We search 11 crystals that contain selenium for a minimum direct gap of 1.6 eV, within 0.1 eV, calculating one candidate after another with r2SCAN+D3(BJ) in GPAW 26.7.0.

For all candidates the mean atomic mass is known in advance:

| candidate | structure | mean atomic mass (u) |
|---|---|---|
| In8TeSe4S3 | P3m1 | 91 |
| HfSn2SeS5 | P3m1 | 73 |
| Hf2TiSe6 | C2/m | 98 |
| BiSb3Te2Se4 | Cm | 115 |
| In4TeSeS2 | Cm | 91 |
| ZrHfSe4 | P2/c | 98 |
| ZrHf2TiSe6S2 | Cm | 86 |
| In4Se3S | C2/m | 91 |
| AlSe | C2/m | 53 |
| Hf3TiSe8 | C2/m | 101 |
| Sc6Te7Se2 | C2/m | 88 |

For crystals that contain selenium, earlier results point to a pattern: when the mean atomic mass is higher, the minimum direct gap is mostly smaller. We choose candidates with that in mind. Starting with In4Se3S, we get 1.0 eV. Below the target, so a lower mean atomic mass is next: HfSn2SeS5 with 73 u. Result: 1.6 eV. That is close enough to 1.6 eV. This crystal is the answer, and the search took two runs.